### Finding the biaxial strain in the (110) plane that gives WMoO6 (P4/nmm) a chosen density

Task: find the biaxial strain in the (110) plane that gives WMoO6 (P4/nmm) a density of 5.54 g/cm³, within 0.01 g/cm³. The answer comes from PBEsol calculations done in the unnamed code. The available settings are -0.5, 0, +0.5 and +1 %, and no others can be run.

The first setting is 0 %, and it gives 5.60 g/cm³. So far the result is too high. It is known that stretching a crystal usually lowers its density. This points to +1 % as the next setting, which gives 5.49 g/cm³.

A straight line through the last two points crosses the target at about +0.55 %. Of the available settings, +0.5 % is nearest. It gives 5.54 g/cm³. This result is close enough to the target, so no further run is needed.

For reference, the runs described so far are listed below in their original order.

```
strain (%),density (g/cm³)
0,5.60
1,5.49
0.5,5.54
```